We searched for the biaxial strain in the (001) plane at which WMoO6 (P2_1/m) had a minimum direct gap of 2.265 eV, allowing a deviation of 0.030 eV. All runs used rev-vdW-DF2 in VASP 6.6.1. We could only run calculations at -1.5, -0.75, 0, +0.75 and +1.5 %, so we limited the search to these settings.

We started at +0.75 % and got 2.124 eV. The value was below the target, but a single run did not show the direction to move in. We tried 0 % next and got 1.970 eV. From the last two points, a straight line gave about +1.44 % for the target. The nearest available setting was +1.5 %. It gave 2.272 eV. That was close enough, and the search ended here.

Here are all of the runs from this walkthrough, listed in the order they were made.

| strain (%) | minimum direct gap (eV) |
|---|---|
| 0.75 | 2.124 |
| 0 | 1.970 |
| 1.5 | 2.272 |